Tuning the mean nearest-neighbour distance of ZrHfTi2Si8 (Cm) by biaxial strain in the (001) plane

Target: a mean nearest-neighbour distance of 2.5283 Å for ZrHfTi2Si8 (Cm), within 0.0010 Å. Parameter: biaxial strain in the (001) plane. Method: PBE in VASP 6.6.1. Permitted settings for the runs: -0.5, 0, +0.5 and +1 %.

Run 1 at 0 % gives 2.5381 Å.
Given that the present value is too high and that stretching a crystal usually moves its atoms apart, the appropriate next setting is -0.5 %. It gives 2.5283 Å.
The target is reached at -0.5 % (2.5283 Å), after two runs.